This section describes a search over 11 crystals of space group I4mm. The target is a formation energy of −1.599 eV/atom, with a tolerance of 0.050 eV/atom, and each formation energy is computed with PBE+D3(BJ) in VASP, one candidate at a time.

Earlier calculations provide the mean nearest-neighbour distance of every candidate, as summarized in the following table.

| candidate | mean nearest-neighbour distance (Å) |
|---|---|
| Ca3TaBiO7 | 2.102 |
| MgZnSn2O4 | 2.063 |
| MgSnO2 | 2.064 |
| Ca3TaPO7 | 2.006 |
| Ca3BiAsO7 | 2.093 |
| Bi3SbBr4O4 | 2.558 |
| ZrGePb2O6 | 2.082 |
| CdSnO2 | 2.182 |
| Fe4Te3S | 2.366 |
| Bi4Br3ClO4 | 2.608 |
| Sn3PbO4 | 2.249 |

Earlier results suggest a useful rule for crystals of space group I4mm: those with a larger mean nearest-neighbour distance mostly have a higher formation energy. The search followed this rule. The first candidate is Ca3TaBiO7, and its formation energy comes out as −2.418 eV/atom. Too low, so we move to a larger mean nearest-neighbour distance. The candidate Fe4Te3S has 2.366 Å and gives −0.152 eV/atom. A straight-line estimate through the latest two results gives a mean nearest-neighbour distance of about 2.197 Å. Of the candidates not yet calculated, CdSnO2 lies nearest, at 2.182 Å, and yields −1.214 eV/atom. It is worth recording how this search ended. The runs completed so far, read alongside the search rule, indicate that the crystal we are looking for should have a mean nearest-neighbour distance between 2.102 Å and 2.182 Å. None of the remaining candidates lies in that window, so the search closes without a result. Of the crystals computed, CdSnO2 came closest, with −1.214 eV/atom.